For 14 crystals of two elements, the question is which one reaches an estimated Vickers hardness of 6.1 GPa within 0.2 GPa. One candidate after another is calculated with PBEsol, using the unnamed code.

Values of the mean nearest-neighbour distance, taken from earlier calculations, are shown for every candidate in the table.

```json
[
  {"candidate": "Si7Sn5", "structure": "P3m1", "mean nearest-neighbour distance (Å)": 2.51},
  {"candidate": "Si4Sn", "structure": "C2/m", "mean nearest-neighbour distance (Å)": 2.39},
  {"candidate": "GaP", "structure": "R-3m", "mean nearest-neighbour distance (Å)": 2.29},
  {"candidate": "SiSn", "structure": "R-3m", "mean nearest-neighbour distance (Å)": 2.54},
  {"candidate": "Si7Sn", "structure": "Pm", "mean nearest-neighbour distance (Å)": 2.37},
  {"candidate": "SiGe", "structure": "P2_1", "mean nearest-neighbour distance (Å)": 2.41},
  {"candidate": "SiGe7", "structure": "Pmn2_1", "mean nearest-neighbour distance (Å)": 2.43},
  {"candidate": "Ge7Sn", "structure": "Cm", "mean nearest-neighbour distance (Å)": 2.47},
  {"candidate": "Ge3Sn", "structure": "Fmm2", "mean nearest-neighbour distance (Å)": 2.52},
  {"candidate": "InSb", "structure": "zinc blende", "mean nearest-neighbour distance (Å)": 2.82},
  {"candidate": "SiGe7", "structure": "P-43m", "mean nearest-neighbour distance (Å)": 2.43},
  {"candidate": "SiGe", "structure": "C2/m", "mean nearest-neighbour distance (Å)": 2.37},
  {"candidate": "GeC", "structure": "wurtzite", "mean nearest-neighbour distance (Å)": 1.97},
  {"candidate": "SiSn4", "structure": "R-3m", "mean nearest-neighbour distance (Å)": 2.69}
]
```

For crystals of two elements, earlier results indicate that the estimated Vickers hardness is mostly lower where the mean nearest-neighbour distance is larger. This trend guides the choice.

First in line is SiGe (C2/m). Its calculated estimated Vickers hardness is 8.5 GPa. Since the result exceeds the target, the next candidate is Ge7Sn, with a larger mean nearest-neighbour distance of 2.47 Å. Its result is 6.2 GPa. The result matches the target of 6.1 GPa within the tolerance, so this is the crystal that was looked for.